# Finding the biaxial strain in the (11-20) plane at which BaSi2 (CdI2 type) reaches a target density

To answer at which biaxial strain in the (11-20) plane the density of BaSi2 (CdI2 type) reaches 4.22 g/cm³ within 0.01 g/cm³, runs with MS1 in VASP are carried out. Only the settings -1.5, -0.75, 0, +0.75 and +1.5 % were available for the runs.

First, 0 % is tried, giving 4.17 g/cm³.

It is known that stretching a crystal usually lowers its density. With the present value too low, the next run therefore uses −0.75 %, which yields 4.22 g/cm³.

The tolerance is satisfied at this point, which concludes the search.